### Adjustment of share of Si replaced by Sn to reach the required mean nearest-neighbour distance of SiGe (zinc blende)

This memo records a search for the share of Si replaced by Sn at which SiGe (zinc blende) has a mean nearest-neighbour distance of 2.41 Å, within 0.01 Å, using PBEsol in GPAW. The set of permitted settings is 0, 25, 50, 75 and 100 %. Runs outside this set are not possible.

The search starts at 75 %, which gives 2.52 Å. Since the result exceeds the target and a single point gives no direction, a probe at 25 % follows. It returns 2.45 Å. The step was too small. Going further, to 0 %, gives 2.41 Å. The target of 2.41 Å is met within tolerance, and the search stops here.

Runs described above, in the order in which they were made:

| share replaced (%) | mean nearest-neighbour distance (Å) |
|---|---|
| 75 | 2.52 |
| 25 | 2.45 |
| 0 | 2.41 |